This entry tracks a search over biaxial strain in the (0001) plane for SiGe2Pb (P3m1). The target is an in-plane stress of −1.516 GPa within 0.100 GPa, and each run uses PBE in VASP 6.6.1. We can run at -1.5, -0.75, +0.75 and +1.5 %, with nothing in between.

A first run is made at −0.75 % and gives −0.777 GPa.

With the value too high and the fact that more stretching needs more tensile stress, −1.5 % is the next setting to run. It yields −1.562 GPa.

That is within tolerance, so the search stops here.

By interpolation, the setting for exactly −1.516 GPa is about −1.456 %.